## Finding the biaxial strain in the (110) plane that gives Sc3TiN4 (Pm-3m) the density we want

Our task is to find the biaxial strain in the (110) plane at which Sc3TiN4 (Pm-3m) has a density of 4.42 g/cm³, within 0.01 g/cm³. We shall do this by running PBE calculations in VASP 6.6.1. Only the following settings are available for the runs: -1.5, -0.75, 0, +0.75 and +1.5 %.

Starting at 0 %, we obtain 4.52 g/cm³.

At the moment the value is too high. It helps to recall that stretching a crystal usually lowers its density. Following this, we choose +0.75 %, and the result is 4.47 g/cm³.

Fitting a straight line to the last two runs puts the target at about +1.50 %. Running at the nearest available setting, +1.5 %, we obtain 4.42 g/cm³.

This lies within the tolerance, so the search is finished after three runs.